**Looking among films with (110) faces for a set electron affinity**

An electron affinity of 0.83 eV, to within 0.10 eV, is wanted from among 10 films with (110) faces. The electron affinity is worked out in VASP with r2SCAN+D4, one crystal at a time. Crystal structures were relaxed with r2SCAN before these calculations. The band gap of every candidate is already known from earlier calculations. The values are these.

| candidate | crystal structure | film | band gap (eV) |
|---|---|---|---|
| MgO(110) | rock salt | 10.4 Å | 2.664 |
| SiO2(110) | I-42d | 8.8 Å | 4.320 |
| Ca2AuN(110) | Cmcm | 6.8 Å | 0.263 |
| LaSO(110) | Cmce | 10.7 Å | 2.213 |
| ZnS(110) | zinc blende | 11.4 Å | 2.932 |
| KCl(110) | CsCl type | 7.9 Å | 5.008 |
| NaHS(110) | P2_1/m | 8.7 Å | 3.925 |
| HgCdTe2(110) | Pmc2_1 | 11.9 Å | 1.089 |
| RbBr(110) | rock salt | 9.9 Å | 4.478 |
| Li2SiO3(110) | Cmc2_1 | 4.6 Å | 4.718 |

In earlier results for films with (110) faces, the electron affinity was mostly smaller where the band gap was larger. This rule, limited to films with (110) faces, informs the selection.

NaHS(110) is calculated first and gives 1.35 eV. Too high. The next candidate should have a larger band gap, so Li2SiO3(110) (4.718 eV) is tried. It gives 2.08 eV. For Li2SiO3(110), the result moved away from the target rather than towards it. Band gap is therefore not the whole story. The search continues. Since the value is too high, KCl(110) is chosen for its larger band gap of 5.008 eV. Its result is 0.80 eV. KCl(110) gives 0.80 eV, close enough to 0.83 eV, after three runs in all.